Here I try to find, out of 16 crystals of three elements, one whose mean nearest-neighbour distance is 2.2371 Å within 0.0300 Å. Each candidate is calculated separately with SevenNet-0 in SevenNet.

Below, the candidates are listed with their known mean atomic mass.

| candidate | structure | mean atomic mass (u) |
|---|---|---|
| Ca3GeO | Pm-3m | 41.77 |
| CsZnH3 | cubic perovskite | 40.26 |
| TaAuO4 | P2/c | 73.65 |
| Li2PtC2 | P-3m1 | 46.60 |
| HfRu2Si2 | I4/mmm | 87.36 |
| LaMn2Si2 | I4/mmm | 60.99 |
| LiInSe2 | I-42d | 69.93 |
| ZnSiSb2 | P3m1 | 84.25 |
| Zn2PdPt | Pmmm | 108.06 |
| ZrCoAs | P4/nmm | 75.03 |
| YIr2Si2 | I4/mmm | 105.90 |
| Y2Te2O | P-6m2 | 89.80 |
| Co4SiGe | P-6m2 | 56.07 |
| LiAgS | I4/mmm | 48.96 |
| CaAgAs | P-62m | 74.29 |
| Nb3O7F | Cmmm | 37.25 |

I chose candidates with this in mind: among crystals of three elements, earlier results show that the mean nearest-neighbour distance is mostly larger where the mean atomic mass is higher.

1. For Co4SiGe, the first candidate, I get 2.3267 Å.
2. Since the value is above the target, I choose LiAgS, whose mean atomic mass is lower at 48.96 u. Its result is 2.4000 Å.
3. Contrary to the rule of thumb, LiAgS took the value further from the target. The mean atomic mass clearly does not decide everything, and I go on. To bring the value down, I pick CsZnH3, with a lower mean atomic mass (40.26 u), and get 2.2207 Å.

This crystal meets the target of 2.2371 Å, which ends the search.